**Finding the pressure that gives Ti5Te4 (I4/m) a target lattice parameter a**

This workflow looks for the pressure that brings the lattice parameter a of Ti5Te4 (I4/m) to 10.1557 Å, with a tolerance of 0.0030 Å. The calculations use r2SCAN in VASP 6.6.1. No run can be made at settings other than 0, 0.5, 1 and 1.5 GPa.

A first run is made at 0 GPa. It gives 10.1964 Å.

Because pressure usually shortens the lattice parameters, and the value so far is too high, the workflow moves to 1 GPa. This run gives 10.1542 Å.

This result is within the tolerance, so the search ends here.